**The density of crystals of two elements and the choice of a candidate**

Among 12 crystals of two elements, a crystal is sought whose density is 9.034 g/cm³, within 0.300 g/cm³. Each candidate is calculated in turn with PBE, using VASP 6.6.1. For all candidates the mean atomic mass is known in advance, as listed here.

\begin{tabular}{lr}
\hline
candidate & mean atomic mass (u) \\
\hline
Tl2Pb (P6/mmm) & 205 \\
Be2Pd (I4/mcm) & 41 \\
Ge2Sn (P4/mmm) & 88 \\
AlSi2 (P-4m2) & 28 \\
HfB2 (Ama2) & 67 \\
Li5C (P-6m2) & 8 \\
Na2Al (R-3m) & 24 \\
Sr2Be (cubic Laves) & 61 \\
ZnTl4 (I4/mmm) & 177 \\
CsMg3 (P4/mmm) & 51 \\
Al4H (R-3m) & 22 \\
Al2In3 (R-3m) & 80 \\
\hline
\end{tabular}

Previous calculations on crystals of two elements show a tendency for the density to be higher when the mean atomic mass is higher, and this informs the selection.

Starting with Al2In3, the result is 5.511 g/cm³.

As the value is below the target, Ge2Sn is tried next, having a higher mean atomic mass (88 u). It yields 6.025 g/cm³.

The value lies below the target. The next candidate has a higher mean atomic mass: ZnTl4, at 177 u, which gives 8.885 g/cm³.

With the target at 9.034 g/cm³, this result is close enough, and the search concludes with this crystal.